The objective is to find, among 12 crystals of space group I4/mmm, a crystal whose transverse speed of sound is 3.996 km/s within 0.100 km/s. Each candidate is calculated separately with PET-OMAD-S in UPET 0.3.1. Known values of the mean atomic mass for the candidates are as follows.

| candidate | mean atomic mass (u) |
|---|---|
| WGe2 | 109.7 |
| Zn2Pd3 | 90.0 |
| Al3InN4 | 31.5 |
| AgTeSe2 | 98.4 |
| Pb3SeS2 | 127.4 |
| Zr2HfCN2 | 66.8 |
| NbGe2 | 79.4 |
| Ti2VC3 | 30.5 |
| Ba2Sb | 132.1 |
| W3As4 | 121.6 |
| LaRu2As2 | 98.2 |
| Hf2NbC3 | 81.0 |

The selection relies on a trend seen in earlier results for crystals of space group I4/mmm: those with a higher mean atomic mass mostly have a lower transverse speed of sound.

The first candidate is Pb3SeS2, whose transverse speed of sound comes out as 1.734 km/s. To raise the result, the next crystal has a lower mean atomic mass: Zr2HfCN2, at 66.8 u. Its calculation gives 3.983 km/s. This crystal meets the target of 3.996 km/s within the tolerance and is the one sought.